**Finding the share of Cd replaced by Hg that gives YCd (CsCl type) the wanted volume per atom**

At which share of Cd replaced by Hg does the volume per atom of YCd (CsCl type) come to 24.82 Å³, within 0.02 Å³? We answer this with calculations using PBEsol in VASP 6.6.1. The settings available for the runs were 0, 25, 50 and 75 %, and no others.

The search begins at 25 %, with a result of 24.93 Å³.

That is too high, and one run does not tell us which way to go, so a second run follows at 75 %. It gives 24.73 Å³.

The straight line through the last two points meets the target at roughly 52 %. At 50 %, the closest available setting, the result is 24.83 Å³.

Since the result now agrees with the target within the tolerance, no further runs are needed.